This record follows a search for the biaxial strain in the (100) plane that brings the in-plane stress of KHf2BiO6 (Amm2) to −1.9 GPa, within 0.4 GPa. All runs used PET-OMat-S in UPET. Results can be looked up for the settings -1.5, -0.75, +0.75 and +1.5 %, but not for any intermediate setting.

A first calculation at +0.75 % yields 1.8 GPa. The value so far is too high. Since more stretching needs more tensile stress, the next run moves to −1.5 %, which gives −4.1 GPa.

The last two runs, joined by a straight line, point to about −0.66 %. The nearest available setting is −0.75 %. It gives −2.0 GPa. Since this is within the tolerance, the search is complete.